Which biaxial strain in the (001) plane brings the density of ZnSn7O8 (Pmm2) to 6.13 g/cm³, within 0.01 g/cm³, can be answered with PBE+D3(BJ) calculations in VASP, and that is what was done here. Only -1.5, -1, -0.5 and 0 % are available as settings for the runs.

Starting at 0 %, the calculation yields 6.10 g/cm³.

At this point the result is too low. We know that stretching a crystal usually lowers its density, so the search moves to -0.5 %, and that run gives 6.14 g/cm³. That falls within the tolerance, so no further runs are needed.